# Searching crystals of three elements for a wanted heat capacity at 300 K

The question was which of these 12 crystals of three elements has a heat capacity at 300 K of 15.76 J/(K·mol of atoms), give or take 0.20 J/(K·mol of atoms). I ran the candidates one by one with PBEsol in Quantum ESPRESSO. Earlier calculations give the mean nearest-neighbour distance for each candidate:

\begin{tabular}{lr}
\hline
candidate & mean nearest-neighbour distance (Å) \\
\hline
TiNb2B6 (R-3m) & 1.972 \\
PbIF (P4/nmm) & 2.803 \\
BaSr3S4 (Pm-3m) & 3.039 \\
CdAgSb (half-Heusler) & 2.835 \\
HgCdTe2 (R3m) & 2.819 \\
Cu6AuPd (Fm-3m) & 2.602 \\
ZrZnAg2 (Heusler) & 2.815 \\
Sc2GaN3 (I4/mmm) & 2.152 \\
Na2BrCl (P4/mmm) & 2.891 \\
InAlSb2 (P3m1) & 2.706 \\
Mg4AuRh3 (Im-3m) & 2.696 \\
MgCdTe2 (P3m1) & 2.796 \\
\hline
\end{tabular}

The choice follows a trend seen for crystals of three elements: where the mean nearest-neighbour distance is larger, the heat capacity at 300 K is mostly higher too. I started with PbIF, which gave 24.58 J/(K·mol of atoms). The result was above the target. So I went to a smaller mean nearest-neighbour distance and chose TiNb2B6 (1.972 Å). That gave 15.78 J/(K·mol of atoms). This one fits, so I stopped here.